# The refractive index of crystals with the fluorite structure and a search for a target value

Which of 10 crystals with the fluorite structure has a refractive index of 1.634, within 0.030? I calculate the refractive index with r2SCAN in the unnamed code, one candidate at a time. From earlier calculations I already know the band gap of each candidate:

```
candidate  band gap (eV)
CdF2               3.793
ThO2               4.910
BaF2               7.414
PbF2               4.931
CaF2               8.032
HfO2               4.303
ZrO2               3.887
MgF2               7.340
HgF2               1.496
SrCl2              5.939
```

Within crystals with the fluorite structure, the earlier data show that a larger band gap usually means a lower refractive index. This guides which crystal I look at next. I start with CaF2, whose refractive index comes out as 1.480. Since the value is too low, I choose a crystal with a smaller band gap, namely MgF2 at 7.340 eV. Its result is 1.435. The result for MgF2 moved away from the target, against the rule of thumb, so the band gap is not all that counts. I carry on with the search. Since the value is too low, I choose a crystal with a smaller band gap, namely SrCl2 at 5.939 eV. Its result is 1.663. This crystal meets the requirement, so no further candidates need to be checked.